Which of these 10 crystals that contain magnesium has a formation energy of −2.927 eV/atom, within 0.090 eV/atom? I calculate the formation energy one candidate at a time, with PBEsol in VASP 6.6.1. The volume per atom of every candidate is already known from earlier calculations. I list them here.

```
candidate,structure,volume per atom (Å³)
MgCuPI,Pmm2,25.084
MgSb2,I4/mcm,24.669
Mg10ZnAs,Amm2,20.907
Li2MgAg,P4/mmm,17.350
MgTa2O6,C2/m,12.343
BaMgGa3,I-4m2,22.999
K2MgTiO4,Pmm2,12.551
BaMg2Pb,P4/mmm,31.145
Ca2Mg4Se3S3,P2/m,20.437
MgZnCo2F10,C2,12.067
```

Among crystals that contain magnesium, a larger volume per atom has mostly gone with a higher formation energy in earlier results. This guides my choice. The first calculation, for BaMg2Pb, gives −0.113 eV/atom. That is above the target. Next is Li2MgAg, with a smaller volume per atom of 17.350 Å³. Result: −0.147 eV/atom. The result is above the target, so the next pick has a smaller volume per atom. That is MgTa2O6, with 12.343 Å³, and it gives −2.870 eV/atom. That matches −2.927 eV/atom, so the search ends here.